The density of CsTlBr3 (cubic perovskite) should come to 4.814 g/cm³, give or take 0.004 g/cm³. We vary the strain along [110] under uniaxial stress and compute the density with PBE+D4 in CP2K. The search is limited to -3, -1.5, 0, +1.5 and +3 %. Runs at other settings are not possible.

First run: 0 %, giving 4.837 g/cm³. The value so far is too high. Since stretching a crystal usually lowers its density, the next setting is +3 %. It gives 4.794 g/cm³. A linear estimate from the last two runs points to about +1.6 %. We run the nearest setting, +1.5 %, and get 4.815 g/cm³. This lies within the tolerance of the target. The search took three runs.